## Finding the biaxial strain in the (0001) plane that gives GaAlN2 (P3m1) a wanted Young's modulus

We want the Young's modulus of GaAlN2 (P3m1) to come to 276.01 GPa, within 1.00 GPa, by changing the biaxial strain in the (0001) plane. Calculations with PBEsol in Quantum ESPRESSO show when it does. Only the settings -2.4, -1.2, 0, +1.2 and +2.4 % are available for runs.

We start at 0 % and get 282.45 GPa. We are too high, and a single run says nothing about the direction. So we also run at -1.2 %, which gives 287.20 GPa. A linear estimate from the last two runs points to about +1.6 %, so we run at +1.2 %, the closest setting, and get 276.44 GPa. That is close enough to 276.01 GPa, so we stop.

The following table summarises each run in the order of calculation.

```
strain (%),Young's modulus (GPa)
0,282.45
-1.2,287.20
1.2,276.44
```